Finding the strain along [001] under uniaxial stress that gives AlCuAgPt (Pmmm) the wanted mean nearest-neighbour distance

So here's the problem: for AlCuAgPt (Pmmm), what strain along [001] under uniaxial stress gives a mean nearest-neighbour distance of 2.651 Å, to within 0.001 Å? We'll work it out with PET-OMat-S calculations in UPET. Runs exist for 0, +1.2, +2.4 and +3.6 %. Those are the only settings we can pick from.

Starting at 0 %, the result is 2.661 Å. So the opening run was at the edge of the range, and it gave too high a value. There is no room to go further out, which means every remaining candidate is on one side. We take +2.4 % next and get 2.642 Å. If we draw a straight line through the last two runs, it reaches the target at about +1.3 %. The nearest setting we can use is +1.2 %, and that gives 2.651 Å. That meets the target of 2.651 Å within the tolerance. The search took three runs in total.